### Finding a crystal with a target ionisation energy among films with (0001) faces

Among 11 films with (0001) faces, we look for one whose ionisation energy comes to 7.020 eV, with a tolerance of 0.090 eV. We compute the ionisation energy candidate by candidate, using PBE in SIESTA. The calculations use crystal structures that we relax beforehand with PBEsol. The following table shows the band gap of the candidates, which earlier calculations provide.

\begin{tabular}{lrrr}
\hline
candidate & crystal structure & film & band gap (eV) \\
\hline
GaInO3(0001) & R-3 & 14.1 Å & 1.83 \\
CdSnO3(0001) & R-3 & 5.0 Å & 2.04 \\
GeSn(0001) & R-3m & 7.1 Å, H-capped & 0.28 \\
MgTi2SnO6(0001) & – & 9 Å, Sn at the surface & 2.88 \\
CaMg2Sb2(0001) & P-3m1 & 7.5 Å & 1.53 \\
Al2O3(0001) & R-3c & 6.5 Å & 5.25 \\
Y2O3(0001) & R-3c & 7.5 Å & 3.21 \\
Al8In2O15(0001) & – & 11 Å, In at the surface & 2.25 \\
GeSb2Te2Se2(0001) & R-3m & 13.0 Å & 0.49 \\
La2O3(0001) & P-3m1 & 12.1 Å & 4.07 \\
Al3GaO6(0001) & – & 9 Å, Ga at the surface & 4.07 \\
\hline
\end{tabular}

To choose the next candidate, I rely on earlier results for films with (0001) faces: those with a larger band gap mostly have a higher ionisation energy.

Our first calculation treats MgTi2SnO6(0001) and gives an ionisation energy of 5.643 eV.

This is below the target, so we pick a crystal with a larger band gap next: La2O3(0001), with a band gap of 4.07 eV. It gives 5.367 eV.

Instead of approaching the target, the result for La2O3(0001) moves away from it. So the band gap is only part of the picture, and we carry on. To raise the result, we look for a crystal with a larger band gap. Al2O3(0001), at 5.25 eV, gives 7.052 eV.

Al2O3(0001) meets the target with 7.052 eV, after three runs.